# The band gap across crystals that contain hafnium and the search for a target value

Using LDA in VASP, we calculate the band gap of 9 crystals that contain hafnium one by one until a value of 2.15 eV, within 0.10 eV, is found. Relaxation of the crystal structures had been carried out earlier, with PBEsol. The following table gives the mean atomic mass, which is known for all candidates.

| candidate | structure | mean atomic mass (u) |
|---|---|---|
| Zr2HfSnO8 | Amm2 | 51 |
| HfP2S6 | Fdd2 | 48 |
| HfTiSi2Ge2 | C2 | 71 |
| Cs2HfTiBr6 | P-3m1 | 97 |
| Hf3MoN4 | Cmmm | 86 |
| HfW2SnS8 | C2/m | 77 |
| BaHfSO2 | P4/mmm | 76 |
| Ba2HfTiO6 | Pmm2 | 60 |
| Ba2ZrHfO6 | P4/mmm | 64 |

Among crystals that contain hafnium, a higher mean atomic mass has mostly gone together with a smaller band gap in earlier results, and the choice of candidates is guided by this. Starting with HfTiSi2Ge2, we obtain a band gap of 0.00 eV. Since the result is too low, the next candidate should have a lower mean atomic mass. We choose HfP2S6, with 48 u, and obtain 2.21 eV. This value agrees with the target of 2.15 eV within the tolerance, so this crystal is the one looked for.